The target is a mean nearest-neighbour distance of 1.985 Å, within 0.030 Å, among 10 crystals of space group C2/m. Each candidate is calculated in turn with SevenNet-l3i5, using SevenNet.

Each candidate's mean atomic mass, known beforehand, is given in the following table.

| candidate | mean atomic mass (u) |
|---|---|
| Li2AlGaO4 | 22 |
| Ge4SeS3 | 58 |
| KLaPdO3 | 55 |
| Sc2Ge3Te3Se3 | 84 |
| Mg2ZnO3 | 27 |
| Al4Ni3 | 41 |
| Sr2HfSnN4 | 66 |
| Li5SbO5 | 21 |
| AlGa3Cu4O8 | 39 |
| Y3GaCu4O8 | 45 |

For crystals of space group C2/m, earlier results show that the mean nearest-neighbour distance is mostly larger where the mean atomic mass is higher. This rule guides which candidate comes next. For Mg2ZnO3, the first candidate, the calculation gives 2.128 Å. Too high a value calls for a lower mean atomic mass. The candidate Li5SbO5, with 21 u, is calculated next and gives 2.001 Å. Here the crystal that was looked for is found, and no further candidates are needed.